Using the unnamed code with HSE06, I looked for the strain along [010] under uniaxial stress at which the transverse strain of Al2Ru (Fddd) came to -0.129 %, allowing a deviation of 0.020 %. The set of settings open to calculation was -1.5, -0.75, +0.75 and +1.5 %, and nothing else.

I started at -1.5 %, which gave 0.251 %. Since a crystal that is stretched in one direction usually shrinks across it and the current value was too high, the next run went to -0.75 %. That run gave 0.125 %.

From a linear estimate based on the last two runs, the target lay at about +0.76 %. I used +0.75 %, the nearest setting available, and got -0.122 %. The result was within the tolerance, which ended the search after three runs.